### Which of the crystals of four elements reaches a target band gap

Among 11 crystals of four elements, we look for a band gap of 4.230 eV within 0.200 eV, computing each candidate with DD-r2SCANH in the unnamed code. The crystal structures stem from an earlier relaxation with HSE06. The mean atomic mass is already known for every candidate. The table lists it:

| candidate | structure | mean atomic mass (u) |
|---|---|---|
| Mg2HfTiO6 | R3 | 37.1 |
| Ti4PdPt3Ge4 | P-43m | 97.8 |
| Lu2VBiO8 | I-4 | 61.5 |
| Mg2Zr3TiO10 | Cm | 33.1 |
| Y2ScCu3O6 | C2/m | 42.5 |
| MgZrTiO5 | Cmc2_1 | 30.4 |
| InCu2BS4 | I-4 | 47.6 |
| Cd2Sn2AsP3 | C2 | 78.8 |
| Cd2Ge2AsP3 | C2 | 67.2 |
| InAgGeSe4 | I-4 | 87.3 |
| Mg2ZrTi3O10 | Cm | 27.7 |

Among crystals of four elements, a higher mean atomic mass has mostly gone together with a smaller band gap in earlier results, and the search makes use of this.

We start with Ti4PdPt3Ge4. The calculation gives 1.321 eV.

Since the result is too low, we go to a lower mean atomic mass: Cd2Ge2AsP3, at 67.2 u, gives 1.353 eV.

The result lies below the target. We move to a lower mean atomic mass and choose Mg2HfTiO6 (37.1 u), which yields 6.682 eV.

Drawing a straight line through the last two results, we expect the target at a mean atomic mass of about 50.9 u. The nearest candidate left is InCu2BS4 (47.6 u), which yields 2.510 eV.

A linear estimate from the last two results places the target near a mean atomic mass of 43.3 u. We take Y2ScCu3O6, the closest remaining candidate at 42.5 u, and obtain 4.327 eV.

This crystal matches the target of 4.230 eV, and the search stops after five runs.